Here's a search through 14 aluminium-doped crystals that contain carbon for a substitution energy of −1.782 eV (tolerance 0.100 eV). Each substitution energy is a PBEsol calculation in the unnamed code, done one candidate at a time.

Here is the change in volume per atom for each candidate, taken from earlier calculations:

```
candidate,crystal structure,defect,change in volume (%)
TiSiC2,R3m,"Al-doped, −1% biaxial strain in the (0001) plane, cell of 64 atoms",0.15
Si6GeC3,Cm,"Al-doped, cell of 30 atoms",6.88
WMoSi2C4,P3m1,"Al-doped, cell of 32 atoms",0.85
SiC,wurtzite,"Al-doped, −0.75% biaxial strain in the (0001) plane, cell of 36 atoms",0.57
CaZnC2O6,R-3,"Al-doped, cell of 40 atoms",1.26
Si3CO8,C2,"Al-doped, cell of 48 atoms",1.64
WMoSi4C6,P3m1,"Al-doped, cell of 48 atoms",0.70
Ga2Mo2C,P6_3/mmc,"Al-doped, cell of 40 atoms",0.00
Hf2SiC,Pmn2_1,"Al-doped, cell of 32 atoms",-0.96
GeSn6C5,P3m1,"Al-doped, cell of 36 atoms",-1.54
Y2C3N6,C2/m,"Al-doped, cell of 33 atoms",0.95
TaW2C,R-3m,"Al-doped, cell of 28 atoms",-0.79
Si5SnC6,Cm,"Al-doped, cell of 48 atoms",-1.40
MoSi3C4,P3m1,"Al-doped, cell of 32 atoms",0.99
```

What helps here is that, in earlier results for aluminium-doped crystals that contain carbon, a larger change in volume per atom has mostly come with a higher substitution energy. So the change in volume per atom can guide which one to check. The first calculation is for Al-doped MoSi3C4. It gives 1.091 eV. Since the result is above the target, I picked a crystal with a smaller change in volume per atom, Al-doped GeSn6C5 with −1.54 %, and got −1.760 eV. This one meets the target of −1.782 eV, so the search ends here after two runs.